The target is a formation energy of −2.529 eV/atom, with a tolerance of 0.100 eV/atom, and the candidates are 13 crystals that contain bismuth. Their formation energy is calculated one by one with MACE-MPA-0 in MACE.

The following table collects the mean nearest-neighbour distance of every candidate, taken from earlier calculations.

| candidate | structure | mean nearest-neighbour distance (Å) |
|---|---|---|
| SnBiPS6 | R3 | 2.3653 |
| InAg5BiO6 | P312 | 2.1735 |
| NaHf2BiO6 | Fm-3m | 2.2229 |
| AlGaBiSb | R3m | 2.7128 |
| AlRuBi2O6 | I4/m | 2.0407 |
| Co3Bi2P2 | C2/m | 2.3399 |
| NaBiO2 | I4_1/amd | 2.4138 |
| Sr2ScBiO6 | R-3 | 2.1965 |
| AgAuBi2 | Immm | 2.9416 |
| Ba2NbBiO6 | I4/m | 2.2223 |
| Y2BiO2 | I4/mmm | 2.5051 |
| AlAg6Bi | Pmm2 | 2.8894 |
| MgGeBi2 | I-42d | 2.8074 |

Earlier results for crystals that contain bismuth indicate that a larger mean nearest-neighbour distance mostly goes together with a higher formation energy. The choice of candidates was based on this.

The first calculation is made for NaBiO2 and gives −1.483 eV/atom. The value exceeds the target, and the search therefore moves to a smaller mean nearest-neighbour distance. For Sr2ScBiO6, with a mean nearest-neighbour distance of 2.1965 Å, the result is −2.583 eV/atom. With this result the search is complete: this crystal is the one that was looked for, and it took two runs to find it.